## Which biaxial strain in the (0001) plane gives Li2MoSnO6 (R-3) the volume per atom I want

Goal: a volume per atom of 10.347 Å³ for Li2MoSnO6 (R-3), within 0.030 Å³, by adjusting the biaxial strain in the (0001) plane. Calculations: PET-OMAD-S, UPET. The only settings available for runs are -4.5, -3, -1.5 and 0 %.

At 0 % the result is 10.499 Å³. The result so far is too high. Since stretching a crystal usually gives it more volume, I moved to -1.5 %, which gives 10.339 Å³. This meets the target of 10.347 Å³ within the tolerance, and I stopped after two runs.